The task is to find a crystal among 12 crystals of space group P3m1 that contain iodine whose elastic constant C12 is 18 GPa. A deviation of 1 GPa is allowed. We calculate one candidate after another with PET-OMat-S+D3(BJ) in UPET 0.3.1. We start from known values. The table shows the formation energy of each candidate, taken from earlier calculations.

```
candidate  formation energy (eV/atom)
Be2BiI                         0.2813
Ca2SbI                        -1.3252
CdPbI4                        -0.8958
ZrPI                          -0.9425
LuCuPI                        -0.6511
Be2SbI                         0.0996
Be2AsI                        -0.1500
LuCuAsI                       -0.5519
LuCuSbI                       -0.3279
Be2PI                         -0.2496
Cd2AsI                        -0.2677
HgPbI4                        -0.7260
```

We know something about crystals of space group P3m1 that contain iodine from earlier results. Their formation energy and elastic constant C12 mostly rise together. So a candidate with a higher formation energy likely has a higher elastic constant C12.

First comes Be2SbI. The calculated elastic constant C12 is 46 GPa. We are above the target. Next is LuCuPI, with a lower formation energy of -0.6511 eV/atom. Its result is 62 GPa. The result for LuCuPI moved away from the target. This goes against the rule of thumb. So the formation energy is not all that counts. We continue the search. We are above the target. Next is Ca2SbI, with a lower formation energy of -1.3252 eV/atom. Its result is 17 GPa. This is the crystal we were looking for. The search stops here.